The aim is to identify the biaxial strain in the (0001) plane for which the strain normal to the plane of SiC (wurtzite) equals 0.14 % to within 0.03 %. This is addressed by calculations with the unnamed plane-wave code at the r2SCAN level. Runs can be carried out at -1.5, -0.75, +0.75 and +1.5 % and at no other settings.

A first run at +0.75 % gives -0.13 %.

It is known that a crystal that is stretched in a plane usually gets thinner across it. With the value so far too low, -0.75 % was therefore calculated next, giving 0.13 %.

The result therefore agrees with the target of 0.14 % within the tolerance, so no further runs were made. In total, two runs were required.